# Selecting from crystals that contain iodine by longitudinal speed of sound

To find a crystal among 15 crystals that contain iodine with a longitudinal speed of sound of 4.11 km/s, within 0.08 km/s, the candidates were calculated one by one with PET-OMAD-S, using UPET.

Each candidate's mean atomic mass was available in advance and is shown in the table below.

\begin{tabular}{lrr}
\hline
candidate & structure & mean atomic mass (u) \\
\hline
KLi3I4 & Pm-3m & 70.9 \\
LiI & zinc blende & 66.9 \\
Na4ICl3 & Pm-3m & 40.7 \\
CaI2 & Pnnm & 98.0 \\
Na4HI3 & Pm-3m & 59.2 \\
LiIO3 & P6\_3 & 36.4 \\
Li4H3I & Pm-3m & 19.7 \\
Ba2PI & R-3m & 108.1 \\
Cu3AgI4 & P-43m & 100.8 \\
Cs3KI4 & Pm-3m & 118.2 \\
CsPbI2Cl & P4/mmm & 125.9 \\
CsAg2I3 & Cmcm & 121.6 \\
InAgI2 & I4/mcm & 119.1 \\
KI & rock salt & 83.0 \\
Sr2IN & R-3m & 79.0 \\
\hline
\end{tabular}

Earlier results for crystals that contain iodine showed that those with a higher mean atomic mass mostly had a lower longitudinal speed of sound, and this guided the choice of candidates.

First, InAgI2 was calculated, with a result of 2.26 km/s.

To bring the value up, the search moved to a lower mean atomic mass: Na4ICl3, with 40.7 u, gave 3.80 km/s.

From the last two results, a straight line suggested a mean atomic mass of about 24.9 u. Among those left, Li4H3I was nearest at 19.7 u, and its result was 5.00 km/s.

A straight line through the last two results placed the target at a mean atomic mass of about 35.3 u. Of the remaining candidates, LiIO3 came nearest, with 36.4 u, and gave 4.07 km/s.

With this result the crystal being looked for had been found, after four runs.